# Crystals that contain silicon: search for a given Debye temperature

The question was which of 10 crystals that contain silicon has a Debye temperature of 1280 K, within 30 K. We calculated the Debye temperature for one candidate at a time with LDA in Quantum ESPRESSO.

Each candidate's mean atomic mass was available before the search:

```
candidate     structure  mean atomic mass (u)
VRuSi      half-Heusler                    60
MnSi          CsCl type                    42
SiGe           wurtzite                    50
SiO2             rutile                    20
Mg2Si      antifluorite                    26
FeSi          CsCl type                    42
Si3C5             P-43m                    18
PtRhSi     half-Heusler                   109
SiGeSe2S2            C2                    54
NiSi2          fluorite                    38
```

Earlier results had shown that, for crystals that contain silicon, the mean atomic mass and Debye temperature mostly move in opposite directions, a higher mean atomic mass going with a lower Debye temperature. This informed the choice.

A first calculation for MnSi gave 669 K. Since the result was too low, we chose Si3C5, with a lower mean atomic mass (18 u). Its result was 1298 K. It was within the tolerance, so this crystal was the one sought and the search stopped.